# Target density for CdS (wurtzite): a scan over share of Cd replaced by Hg

We seek the share of Cd replaced by Hg for which the density of CdS (wurtzite) equals 7.4 g/cm³ within 0.1 g/cm³. The calculations are done with Stillinger-Weber using LAMMPS 22 Jul 2025. The set of possible settings was limited to 0, 25, 50, 75 and 100 %.

We begin at 25 %. The result is 5.6 g/cm³. This is too low. One run does not show which direction to go, so a second run is made at 50 %. It gives 6.3 g/cm³. By a linear estimate, the target lies at roughly 89 %. The run is made at 100 %, the nearest available setting. It returns 7.7 g/cm³. The results at 50 % and 100 % bracket the target. So 75 %, which lies in between, is tried next. The result is 7.0 g/cm³. Between 75 % and 100 % there is no further setting to try. The target of 7.4 g/cm³ falls between their results, yet neither is close enough. Of the two, 100 % comes closest with 7.7 g/cm³. A straight line through both results crosses the target at roughly 89 %.